A search among films that contain gallium for a chosen ionisation energy

Among 11 films that contain gallium, I wanted to find one with an ionisation energy of 5.715 eV, allowing 0.050 eV. Rather than calculating all of them, I computed the ionisation energy with rSCAN in VASP for one candidate after another. The geometries come from an earlier relaxation with r2SCAN.

Earlier calculations provide the band gap of every candidate, and I collect them here.

| candidate | crystal structure | film | band gap (eV) |
|---|---|---|---|
| GaSb(110) | zinc blende | 13.0 Å | 0.62 |
| Al4GaSb2As3(11-20) | R3m | 8.3 Å | 1.18 |
| Al2Ga3Sb4As(100) | Imm2 | 8.6 Å | 0.73 |
| Al2GaSb2As(010) | Imm2 | 6.4 Å | 0.36 |
| Ga2O3(0001) | R-3c | 6.7 Å | 3.66 |
| AlGaInAs3(11-20) | P3m1 | 8.2 Å | 1.43 |
| Al2GaInSb4(010) | Cm | 11.0 Å | 0.82 |
| GaInP2(11-20) | R3m | 10.0 Å | 1.32 |
| Ga5As3P2(100) | Imm2 | 7.9 Å | 1.38 |
| GaB2N3(100) | Imm2 | 5.4 Å | 2.71 |
| GaAlN2(11-20) | P3m1 | 4.7 Å | 1.93 |

For films that contain gallium, previous results indicate that the ionisation energy is mostly higher when the band gap is larger. This tells me which candidate to take next.

For GaSb(110), the first candidate, I obtain 4.731 eV.

Since the value falls short of the target, the next candidate should have a larger band gap. I chose GaAlN2(11-20) (1.93 eV) and obtained 5.687 eV.

I stop here, since this crystal meets the target of 5.715 eV.